Our candidates are 11 crystals of space group Pm-3m. The goal is a longitudinal speed of sound of 8.716 km/s, within 0.200 km/s. Each calculation uses PBEsol in the unnamed plane-wave code and covers one crystal. We do not need to calculate the mean atomic mass. It is known for all candidates:

```
candidate,mean atomic mass (u)
Y3GaO,70.49
La4Se3S,103.08
Ba3GaO,99.54
VO,33.47
CaPb3F8,67.81
Sc3InN4,38.21
Ca3PbF8,39.95
Sc3GaO,44.12
BaB6,28.88
La3GaO,100.49
TaV3C4,47.73
```

Earlier results for crystals of space group Pm-3m show that those with a higher mean atomic mass mostly have a lower longitudinal speed of sound. We use this to guide the choice.

First up is Ca3PbF8, with a longitudinal speed of sound of 5.267 km/s. We are below the target. So we look for a lower mean atomic mass. BaB6, at 28.88 u, gives 8.658 km/s. It meets the target within the tolerance. We have found our crystal.